## Searching among crystals that contain scandium for a chosen maximum zone-centre phonon frequency without LO shift

This section asks which of 12 crystals that contain scandium reaches a maximum zone-centre phonon frequency without LO shift of 201 cm⁻¹, to within 50 cm⁻¹. Candidates are calculated one by one with PET-MAD-S 1.6 in UPET. For each candidate, the mean nearest-neighbour distance is available from earlier calculations. The table that follows gives these values.

```
candidate           mean nearest-neighbour distance (Å)
Sc2InB3N6 (Amm2)                                 1.5823
ScB2 (P6/mmm)                                    2.0502
YSc4BN6 (P2/m)                                   2.1152
Sc2AuSn (F-43m)                                  3.0067
ScAl2BSb4 (P3m1)                                 2.5492
Lu2ScGa9 (P-3m1)                                 2.8926
Sc6GaBiC2 (P4/mmm)                               2.4309
ScGaN2 (R-3m)                                    2.1628
Y3Sc2GaN6 (Cm)                                   2.2403
ScAl2In3N6 (C2)                                  2.1348
ScHfH4 (R-3m)                                    2.0335
Ca2Sc2As2C (P-6m2)                               2.6011
```

Earlier results for crystals that contain scandium point to a relation between mean nearest-neighbour distance and maximum zone-centre phonon frequency without LO shift. A larger mean nearest-neighbour distance mostly comes with a lower maximum zone-centre phonon frequency without LO shift. The search is guided by this relation.

The search starts with Ca2Sc2As2C, which gives 398 cm⁻¹. Since the result is too high, Lu2ScGa9 is chosen next for its larger mean nearest-neighbour distance of 2.8926 Å. It yields 240 cm⁻¹. The target was 201 cm⁻¹, and this result lies within the tolerance. This crystal is therefore the one that was sought.